Among 8 films that contain nitrogen, one with a minimum direct gap of 0.6 eV (tolerance 0.1 eV) is sought. Candidates are calculated one after the other with PBEsol in CP2K 2026.2.

The following table lists the mean nearest-neighbour distance of each candidate, taken from earlier calculations.

\begin{tabular}{lrrr}
\hline
candidate & crystal structure & film & mean nearest-neighbour distance (Å) \\
\hline
CsCSN(100) & Pnma & 12.3 Å & 1.800 \\
Sc5AlN6(10-10) & P31m & 5.4 Å & 2.017 \\
AlN(0001) & P6\_3/mmc & 12.6 Å & 1.915 \\
GeSnN2(010) & Ima2 & 3.8 Å & 1.900 \\
ZnGeN2(100) & Pna2\_1 & 5.4 Å & 1.819 \\
ZnSiN2(100) & Pna2\_1 & 10.5 Å & 1.770 \\
Ca2BrN(11-20) & R-3m & 5.5 Å & 2.463 \\
NbNO(110) & I4\_1md & 8.4 Å & 1.887 \\
\hline
\end{tabular}

Earlier results for films that contain nitrogen show that those with a larger mean nearest-neighbour distance mostly have a smaller minimum direct gap. This guides the choice of the next candidate.

A first calculation, for ZnSiN2(100), yields 2.1 eV.

Since the value is too high, the next candidate is Sc5AlN6(10-10), with a larger mean nearest-neighbour distance of 2.017 Å. Its result is 1.1 eV.

The result lies above the target. We therefore move to a larger mean nearest-neighbour distance and calculate Ca2BrN(11-20) (2.463 Å), which yields 0.6 eV.

It matches the target of 0.6 eV within the tolerance, and the search stops after three runs.